### Tuning the mean nearest-neighbour distance of Li2V3MnO8 (R3m) by pressure

Question: at which pressure does the mean nearest-neighbour distance of Li2V3MnO8 (R3m) reach 1.959 Å, within 0.002 Å? Calculations with SevenNet-l3i5 in SevenNet answer it. Runs can be made only at 0, 2, 4 and 8 GPa. Settings in between cannot be run.

The first run is at 0 GPa. It gives 1.976 Å. Because pressure usually brings the atoms closer together and the current value is too high, the next setting to try is 2 GPa. This yields 1.968 Å. The last two runs define a straight line. It hits the target near 4.2 GPa. The run at 4 GPa, the nearest setting, gives 1.959 Å. The tolerance is met. The search stops here.